At which strain along [010] under uniaxial stress does the mean nearest-neighbour distance of SnBi2Se2S (Imm2) reach 2.9822 Å, within 0.0007 Å? This is answered by calculations with PBE in VASP 6.6.1. The possible settings for a run are limited to -0.5, 0, +0.5 and +1 %, so the answer has to be found among these values.

We begin at 0 %, which yields 2.9886 Å. This is too high. One run does not show which way to move, so a second run is made at -0.5 %. It gives 2.9909 Å.

A straight line through the last two runs reaches the target at about +1.39 %. The nearest available setting is +1 %, which gives 2.9776 Å. The last two runs, joined by a straight line, point to roughly +0.48 %. The closest setting that can be used is +0.5 %, and it yields 2.9823 Å. This meets the target of 2.9822 Å: at +0.5 % the value is 2.9823 Å. The search took four runs.